Our aim is to tune the biaxial strain in the (110) plane until the in-plane stress of Ni3Si (Cu3Au type) equals -5.3 GPa within 0.9 GPa, with every step computed using r2SCAN in GPAW. Runs can be made at -2, -1, +1 and +2 %, but not at values in between or beyond these.

The first run, at +2 %, gives 8.6 GPa. The result up to this point is too high. It is known that more stretching needs more tensile stress, so the setting has to be shifted accordingly, and with -1 % the calculation gives -4.7 GPa. This meets the target of -5.3 GPa within the tolerance, and so the search is finished.